We want to find which of 15 crystals of two elements has a minimum optical phonon frequency of 78.0 cm⁻¹, within 7.0 cm⁻¹. We calculate the minimum optical phonon frequency for one candidate at a time with PBE in the unnamed plane-wave code.

Each candidate's volume per atom is known from earlier calculations. The values are as follows.

```
candidate	structure	volume per atom (Å³)
Nb3Au	Pm-3n	17.9
NiP	NiAs type	12.6
MoSi2	P6_222	13.5
SiGe2	Pnnm	18.7
CoRh	WC type	12.9
Ag2Se	antifluorite	22.3
BaO2	I4/mmm	17.0
BeO	P4_2/mnm	7.3
Fe3Ni2	Fmmm	11.4
Al3In	Cu3Au type	19.3
LiAl3	Cu3Au type	16.3
Fe3Si	Fm-3m	11.0
VSi2	Fddd	12.8
SiGe	R3m	21.9
Ga13Ge2	R-3m	24.5
```

Earlier results for crystals of two elements show that those with a larger volume per atom mostly have a lower minimum optical phonon frequency. I use this to guide the choice.

The search opens with MoSi2, which gives 191.3 cm⁻¹. With the result above the target, we turn to a larger volume per atom. The candidate SiGe has a volume per atom of 21.9 Å³ and gives 56.4 cm⁻¹. A linear estimate from the last two results points to a volume per atom of about 20.6 Å³. Al3In comes closest among those left, with 19.3 Å³, and gives 77.3 cm⁻¹. That is close enough to 78.0 cm⁻¹, and the search ends with this crystal.